The aim of this experiment is to find the biaxial strain in its plane at which BiCl3 (single layer) has a band gap of 3.365 eV, with a tolerance of 0.003 eV. The runs use PBEsol+D3 in GPAW. The possible settings for a run are limited to -2.4, -1.2, 0, +1.2 and +2.4 %, so the answer has to be found among these values.

The first run, at 0 %, gives 3.357 eV.

A second run at -1.2 % is needed, as the value is too low and one point alone cannot show which way to go. It yields 3.365 eV.

The deviation from the target is now within the tolerance. The search therefore ends after two runs.